Which of the crystals that contain nitrogen has the wanted elastic constant C44

Calculations in the unnamed code with r2SCAN give the elastic constant C44 of one candidate at a time. The search covers 12 crystals that contain nitrogen. The target is 56.50 GPa, within 6.00 GPa.

We start from earlier calculations. They give the following formation energy for the candidates.

| candidate | formation energy (eV/atom) |
|---|---|
| Sc2AlN3 (R3) | -1.79 |
| Hf3Si3N8 (P-6) | -1.32 |
| HfNb2WN4 (P-6m2) | -1.09 |
| TaN (WC type) | -1.33 |
| Sn3N4 (P31c) | 0.21 |
| Ti4CN3 (P4/mmm) | -1.74 |
| Hf2TiC2N (P-3m1) | -1.41 |
| YAlN2 (P4/mmm) | -1.19 |
| Ga4PN3 (P-43m) | -0.39 |
| YIn3N4 (Pm-3m) | -0.41 |
| TiNb2CN2 (P-6m2) | -1.06 |
| AlGaIn4N6 (P3m1) | -0.36 |

We can use a trend here. Earlier results for crystals that contain nitrogen show that the elastic constant C44 is mostly lower where the formation energy is higher. This points to the next candidate.

Candidate one is YIn3N4. Its calculated elastic constant C44 is 125.03 GPa.

That is too high. So a crystal with a higher formation energy comes next: Sn3N4, whose formation energy is 0.21 eV/atom. It gives 46.17 GPa.

Below target, so the search turns to a lower formation energy. AlGaIn4N6 has -0.36 eV/atom and gives 56.00 GPa.

Close enough. This is the crystal with a result near 56.50 GPa, and no more candidates are needed.